To find the biaxial strain in the (110) plane at which NaBiSeS (I4_1md) has a mean nearest-neighbour distance of 2.8142 Å (within 0.0005 Å), I ran a series of PBEsol calculations in VASP 6.6.1. Runs are possible at -1.5, -1, -0.5 and 0 % and at no other settings.

At 0 %, the calculation gives 2.8247 Å. Because stretching a crystal usually moves its atoms apart, and the current value is too high, the appropriate next step is −1 %. The run there gives 2.8181 Å. Linearly, the target would be reached at about −1.59 %. The nearest setting available is −1.5 %, and it yields 2.8144 Å. That is close enough to the target of 2.8142 Å, and the search concludes after three runs.